The search covers 13 crystals that contain oxygen, with a target effective electron mass of 0.57 mₑ and a tolerance of 0.03 mₑ. Calculations are made with PBE+D3(BJ) in CP2K, one candidate at a time. The calculations were based on structures previously relaxed with PBE. The minimum direct gap of each candidate is known from earlier calculations and is listed below.

```
candidate,structure,minimum direct gap (eV)
ZnGeO3,C2/c,2.2
MgZn4CdO6,Cm,0.7
MgCdSn2O6,R3,1.7
LaLuAl2O6,Pmma,4.3
Li7AgO4,R-3m,2.6
Zn2Al3InO8,Cm,2.1
Li2GeTeO6,R3,1.8
MgZn2Cd3O6,Cm,0.4
NaLiCu2O4,P-1,0.9
Ga2CdO4,spinel,1.7
AlGaIn2O6,Cm,1.7
AlInO3,R3c,2.3
Si2SnCO8,C2,2.9
```

Among crystals that contain oxygen, a larger minimum direct gap has mostly been found together with a larger effective electron mass in earlier calculations, and the search is guided accordingly. The search starts with NaLiCu2O4, for which 0.83 mₑ is obtained. This is too high, so a crystal with a smaller minimum direct gap is taken next: MgZn2Cd3O6, with 0.4 eV. It gives 0.11 mₑ. A linear estimate from the last two results places the target near a minimum direct gap of 0.7 eV. The closest remaining candidate, MgZn4CdO6 at 0.7 eV, yields 0.15 mₑ. For the target of 0.57 mₑ, the search was concluded without a result. It is inferred from the computed values and the search rule that a minimum direct gap between 0.7 eV and 0.9 eV would be needed. No untried candidate is found in that window. The closest computed value, 0.83 mₑ, belongs to NaLiCu2O4.